# Finding the shear strain between [11-20] and [1-100] at which EuZn2AsP (P3m1) reaches a chosen mean nearest-neighbour distance

The aim here is to find the shear strain between [11-20] and [1-100] at which the mean nearest-neighbour distance of EuZn2AsP (P3m1) reaches 2.597 Å, within 0.001 Å. This is done with calculations using PBE in VASP. Only a fixed set of settings is available for the runs, namely 0, +1.2, +2.4 and +3.6 %.

A first run is made at 0 %, and it gives 2.604 Å. Since the first result was too high and it came from the setting at the very end of the range, the search had to move in the only direction left. This led to +1.2 %, which gave 2.597 Å. This meets the target of 2.597 Å within the tolerance, and the search ends.